Search for a target minimum direct gap among crystals that contain oxygen

Calculations with PBEsol in the unnamed code determine the minimum direct gap of 9 crystals that contain oxygen, one at a time, until one comes to 3.717 eV, within 0.100 eV. Earlier calculations give the formation energy for every candidate, as listed below.

```
candidate   structure  formation energy (eV/atom)
Ge3PbO8          Cmmm                       −1.45
LuYGa2O6         Imm2                       −2.73
BaSrHfPbO6       Pmm2                       −2.56
CaTiO3           P4mm                       −3.20
WPbO5            Amm2                       −1.50
Cs2CuAgO2        C2/m                       −0.87
Sr2SnO4          Cmce                       −2.48
Sr2HfSnO6        I4/m                       −2.88
AlBO3            R-3c                       −2.79
```

Earlier results for crystals that contain oxygen show that those with a higher formation energy mostly have a smaller minimum direct gap. This trend guided the choice of candidates.

For Ge3PbO8, the first candidate, the minimum direct gap comes out as 0.295 eV.

This is too low, so a crystal with a lower formation energy is next: Sr2HfSnO6, at −2.88 eV/atom. It gives 4.188 eV.

A straight line through the last two points suggests a formation energy of about −2.71 eV/atom, so LuYGa2O6, with −2.73 eV/atom, is next. It gives 3.763 eV.

The crystal matches the target of 3.717 eV. The search ends after three runs.